Target: a Fermi velocity of 4.55 ×10⁵ m/s ± 0.03 ×10⁵ m/s for InBSb2 (P3m1). Runs with PBEsol in GPAW 26.7.0 vary the biaxial strain in the (11-20) plane until the target is met. Runs are possible only at -1.6, -0.8, 0, +0.8 and +1.6 %.

The first try uses 0 % and yields 4.80 ×10⁵ m/s. The value lies above the target, and a single point gives no direction. We therefore try +1.6 % and get 5.00 ×10⁵ m/s.

A linear estimate places the target at about -2.00 %. Since -1.6 % is the nearest available setting, the next run uses it and gives 4.49 ×10⁵ m/s. The runs at -1.6 % and 0 % enclose the target. Between them lies -0.8 %, which gives 4.63 ×10⁵ m/s. The target, 4.55 ×10⁵ m/s, falls between two neighbouring settings, -1.6 % and -0.8 %. Neither result lies within the tolerance, so no setting fits. -1.6 % comes nearest with 4.49 ×10⁵ m/s. By linear interpolation, the target corresponds to about -1.26 %.